I am searching 13 crystals of space group P-6m2 that contain nitrogen for a density of 19.585 g/cm³, within 0.200 g/cm³, calculating one candidate at a time with PBEsol in the unnamed plane-wave code.

Known beforehand for all candidates: the mean atomic mass, as follows.

| candidate | mean atomic mass (u) |
|---|---|
| TaNb2N3 | 68 |
| HfTaNb2N4 | 75 |
| Zr2Ta3NbN6 | 75 |
| Ta2VRu2N5 | 69 |
| HfTi2NbN4 | 53 |
| Re3N | 143 |
| Ti5C2N3 | 31 |
| Ta3Nb2N5 | 80 |
| ZnMoN2 | 47 |
| Ta2Nb2VN5 | 67 |
| TiWN2 | 65 |
| Ta3V2N5 | 71 |
| Nb2MoCN2 | 54 |

Previous results for crystals of space group P-6m2 that contain nitrogen link a higher mean atomic mass with a higher density in most cases, and I choose the next candidate with that in mind.

Candidate 1 is TaNb2N3. Result: 10.624 g/cm³. That falls short, so I went to a higher mean atomic mass with Re3N (143 u): 19.669 g/cm³. Good enough: this crystal meets the target, and it took two runs.